The task is to find the biaxial strain in the (001) plane at which Nb2ZnCdS7 (C2) has an in-plane stress of -0.33 GPa, to within 0.07 GPa. The answer is sought through PBEsol calculations in VASP. Calculations are available at the following settings only: -1.5, -0.75, +0.75 and +1.5 %.

A first run at +1.5 % gives 0.70 GPa.

Given that more stretching needs more tensile stress, a value that is too high points towards +0.75 %. The run at that setting gives 0.35 GPa.

A straight line through the last two runs reaches the target at about -0.71 %. The nearest available setting, -0.75 %, gives -0.35 GPa.

That result lies within the tolerance, and the search is complete.